Search among crystals of four elements for a given formation energy

We seek, among 12 crystals of four elements, one whose formation energy is -0.4624 eV/atom within 0.1000 eV/atom, calculating the formation energy of one candidate at a time with PBEsol in VASP 6.6.1. Values of volume per atom from earlier calculations are as follows.

```
candidate   structure  volume per atom (Å³)
HgPb2TeS2        P3m1                 30.11
KLiBi2O6          R32                 13.59
YNbCu2Si4        P4mm                 15.48
K2AgPdF6        Fm-3m                 15.69
Mn2AgAuAs2      P-4m2                 16.65
Sr2ZrGeO6       Fm-3m                 12.39
AlAg2BSe4         I-4                 21.32
Sc4In2SbAs     P4/mmm                 21.22
In4SbAs2P          Pm                 29.05
Ga6Sb2AsP3       P3m1                 23.23
LaScAl2O6       P-3m1                 11.78
MnCdC2O6          R-3                 10.74
```

For crystals of four elements, earlier results indicate that volume per atom and formation energy mostly rise together: a larger volume per atom usually means a higher formation energy. The next candidate is picked on this basis. First, Mn2AgAuAs2. Result: 0.1304 eV/atom. Too high. Next candidate, smaller in volume per atom: KLiBi2O6 (13.59 Å³), with -1.1652 eV/atom. Linear estimate from the last two results: volume per atom about 15.25 Å³. Closest remaining candidate: YNbCu2Si4, at 15.48 Å³. Result: -0.4805 eV/atom. The result matches the target -0.4624 eV/atom, so this is the crystal looked for. The search stops after three runs.